**The share of C replaced by Si that gives CN (Pnnm) a chosen lattice parameter b**

At which share of C replaced by Si does the lattice parameter b of CN (Pnnm) reach 6.76 Å? A deviation of 0.10 Å is allowed. The runs use r2SCAN in VASP. The settings at which a calculation may be performed are restricted to 0, 25, 50, 75 and 100 %.

At 100 %, the first run yields 7.20 Å. An end setting was tried first, and the value was too high. The remaining settings all lie on one side of it. Next comes 50 %, which gives 6.12 Å.

Draw a straight line through the last two results. It meets the target near 80 %. The closest setting is 75 %, which gives 6.70 Å. The target is met within the tolerance. That ends the search after three runs.